Searching among crystals of space group R-3m for a wanted band gap

In this part I wanted to find out which of 9 crystals of space group R-3m has a band gap of 0.51 eV, within 0.07 eV. I calculated the band gap for one candidate at a time with LDA in GPAW. All structures were taken from an earlier relaxation with r2SCAN+D3(BJ).

I started from the known mean atomic mass of the candidates, listed below.

```json
[
  {"candidate": "NbS2", "mean atomic mass (u)": 52.3},
  {"candidate": "GaS", "mean atomic mass (u)": 50.9},
  {"candidate": "SnS2", "mean atomic mass (u)": 60.9},
  {"candidate": "TaS2", "mean atomic mass (u)": 81.7},
  {"candidate": "TaSe2", "mean atomic mass (u)": 113.0},
  {"candidate": "InS", "mean atomic mass (u)": 73.4},
  {"candidate": "BS", "mean atomic mass (u)": 21.4},
  {"candidate": "BSe", "mean atomic mass (u)": 44.9},
  {"candidate": "Bi2S3", "mean atomic mass (u)": 102.8}
]
```

My choice was guided by a trend in earlier results for crystals of space group R-3m: those with a higher mean atomic mass mostly have a smaller band gap.

The search started with TaSe2, whose band gap turned out to be 0.00 eV. Since the result was below the target, I moved to a lower mean atomic mass and tried Bi2S3 (102.8 u), which gave 0.58 eV. That meets the target of 0.51 eV within the tolerance, so this is the crystal I wanted, found after two runs.